**Looking through films that contain antimony for a given electron affinity**

We look among 12 films that contain antimony for one with an electron affinity of 3.75 eV, within 0.02 eV. The electron affinity is calculated with PBE in VASP, one candidate after another. The crystal structures used here had been relaxed beforehand with PBEsol. We begin from the band gap of the candidates, taken from earlier calculations and given in the table that follows.

| candidate | crystal structure | film | band gap (eV) |
|---|---|---|---|
| AlSb(110) | zinc blende | 8.7 Å | 0.7 |
| BaTaSbO6(11-20) | P312 | 5.4 Å | 2.6 |
| AlGaInSb3(100) | Imm2 | 11.1 Å | 0.5 |
| GaInSb2(11-20) | P3m1 | 11.1 Å | 0.8 |
| Ga3Sb2As(11-20) | P3m1 | 8.5 Å | 0.7 |
| AlIn2SbP2(010) | Imm2 | 8.5 Å | 0.6 |
| AlGa2Sb2As(100) | Imm2 | 8.5 Å | 0.5 |
| AlGa2SbAs2(100) | Pmn2_1 | 8.2 Å | 0.9 |
| Ga5Sb3As2(11-20) | R3m | 8.4 Å | 0.7 |
| VGe2Sb(11-20) | R3m | 3.6 Å | 0.3 |
| Al2GaSb3(11-20) | P3m1 | 10.9 Å | 0.5 |
| GaIn2Sb2As(100) | Imm2 | 8.8 Å | 0.8 |

Earlier results for films that contain antimony show that those with a larger band gap mostly have a smaller electron affinity. We use this to guide the choice among the candidates.

Starting with Ga5Sb3As2(11-20), we obtain an electron affinity of 3.93 eV. This is too high, so the next candidate should have a larger band gap. We take GaInSb2(11-20), with a band gap of 0.8 eV, and obtain 3.80 eV. To bring the value down, the next candidate is AlGa2SbAs2(100), with a larger band gap, namely 0.9 eV. Its result is 4.04 eV. With AlGa2SbAs2(100) the value moves away from the target, which shows that the band gap is not the only factor. We carry on with the search. Since the value is too high, we choose BaTaSbO6(11-20), which has a larger band gap of 2.6 eV. The calculation yields 3.75 eV. This value lies within the tolerance of the target, so this crystal is the one we were looking for.